Which pressure gives IrO2 (rutile) a lattice parameter c of 3.178 Å, within 0.001 Å? This is determined with PBE in VASP 6.6.1. Calculations can be run at 0, 1.5, 3 and 6 GPa only.

The search starts at 0 GPa, with a result of 3.190 Å.

The value so far is too high. Since pressure usually shortens the lattice parameters, the next run uses 1.5 GPa, which gives 3.186 Å.

Going further, to 3 GPa, gives 3.183 Å.

A straight line through the last two runs reaches the target at about 5.5 GPa. The nearest available setting, 6 GPa, gives 3.178 Å.

That is close enough to the target, so the search stops here.